The aim here is a volume per atom of 14.439 Å³ for Ba2SnPbO6 (P4/mmm), accurate to 0.050 Å³, and the setting to vary is the pressure. All runs use PBE+D3 in VASP 6.6.1. We should keep in mind that runs can only be made at the following settings: 0, 2.5, 5 and 10 GPa.

A first run at 0 GPa yields 15.460 Å³.

The value so far is too high. Since pressure lowers the volume per atom, the next setting should lie on the side this indicates, and so we take 5 GPa, which gives 14.898 Å³.

A straight line through the last two runs reaches the target at about 9.1 GPa. The nearest available setting is 10 GPa, and it gives 14.442 Å³.

That meets the tolerance, and we can stop after three runs.

The following table gathers the runs from the preceding steps, kept in their original order.

```
pressure (GPa)  volume per atom (Å³)
0                             15.460
5                             14.898
10                            14.442
```